Density of SiGe (wurtzite) as a function of biaxial strain in the (0001) plane

Calculations with PET-OMAD-S, performed in UPET, are used to determine the biaxial strain in the (0001) plane at which SiGe (wurtzite) attains a density of 3.851 g/cm³, within 0.010 g/cm³. Calculations can be carried out only at the following settings: 0, +1.5, +3 and +4.5 %.

The initial run is made at 0 % and gives 3.946 g/cm³. At this stage the result was too high. It is known that stretching a crystal usually lowers its density. Accordingly, the search moved to +1.5 %, where the calculated value was 3.853 g/cm³. As this is within the tolerance of the target value, no further runs were made. The search required two runs.